Target: a shear modulus of 87 GPa, within 3 GPa, among 14 crystals of space group P2_1. Each candidate is calculated separately with PET-OMat-S in UPET 0.3.1.

Earlier calculations give the following values of the volume per atom for the candidates.

| candidate | volume per atom (Å³) |
|---|---|
| AlInAg2Se4 | 27.5 |
| LiAgSe | 19.2 |
| CoPdSi2 | 12.6 |
| HfNbO4 | 11.5 |
| SiSn | 24.3 |
| NbMnGe2 | 15.9 |
| Al2CoCu | 12.7 |
| GaRu2Bi | 17.1 |
| PdMoGe2 | 15.7 |
| Mn2SiGe | 12.5 |
| FePdSiGe | 13.4 |
| Mg2SiGeN4 | 11.4 |
| TiMnSi2 | 13.4 |
| Al2CoRu | 13.2 |

Earlier results for crystals of space group P2_1 show that those with a larger volume per atom mostly have a lower shear modulus. This guides the choice of candidates.

Run 1: NbMnGe2, shear modulus 61 GPa. The result is too low. Mg2SiGeN4, with a smaller volume per atom of 11.4 Å³, follows and gives 96 GPa. A straight line through the previous two results gives a volume per atom of about 12.6 Å³ for the target. Next is CoPdSi2 (12.6 Å³), the nearest remaining, with 53 GPa. A straight line through the last two results puts the target at a volume per atom of about 11.7 Å³. Of the remaining candidates, HfNbO4 comes nearest (11.5 Å³). It gives 87 GPa. With a deviation from 87 GPa inside the tolerance, this crystal is the one sought.